# Which of the crystals that contain selenium has the density we need

My goal was to find, among 10 crystals that contain selenium, one whose density comes to 4.929 g/cm³ within 0.090 g/cm³. I ran PBE calculations in Quantum ESPRESSO for one candidate at a time. These are the candidates, each with its known mean atomic mass:

| candidate | structure | mean atomic mass (u) |
|---|---|---|
| Pb4Te2SeS | C2/m | 149.38 |
| InAgSe2 | P4/mmm | 95.16 |
| RbLiNb2Se6 | R32 | 75.20 |
| ZnHg3Se4 | P-43m | 122.88 |
| InAgSe2 | R-3m | 95.16 |
| AlAgSeO | R3m | 57.46 |
| MgCd2TeSe2 | P3m1 | 89.11 |
| Zn2Cd2Te3Se | R3m | 102.17 |
| NaHf2CuSe5 | Cmcm | 93.15 |
| Zn2CdHgSe4 | P-42m | 94.96 |

I chose with one rule in mind: for crystals that contain selenium, earlier results show the mean atomic mass and the density mostly rise together, so a higher mean atomic mass points to a higher density. I began with Pb4Te2SeS and found a density of 7.818 g/cm³. Too high. Next I took RbLiNb2Se6, whose mean atomic mass is lower (75.20 u), and got 5.003 g/cm³. That makes this the crystal I was after, matching 4.929 g/cm³ closely enough.